Aim: the pressure that brings the lattice parameter b of SrCaTiSnO6 (Pmmm) to 5.544 Å, within 0.005 Å. Method: PBEsol in GPAW 26.7.0. The set of settings I can compute is fixed to 0, 2.5, 5, 7.5 and 10 GPa, and no other setting can be checked.

I begin with a run at 7.5 GPa and obtain 5.508 Å. The result so far is too low. Since pressure usually shortens the lattice parameters, I move to 2.5 GPa, which gives 5.555 Å. The target lies between the results at 2.5 GPa and 7.5 GPa, so I run at 5 GPa, which lies between them. It gives 5.531 Å. Between 2.5 GPa and 5 GPa there is no further setting to try, and the target of 5.544 Å falls between their results. Neither is within the tolerance. Closest: 2.5 GPa, giving 5.555 Å. Linear estimate for the target: about 3.6 GPa.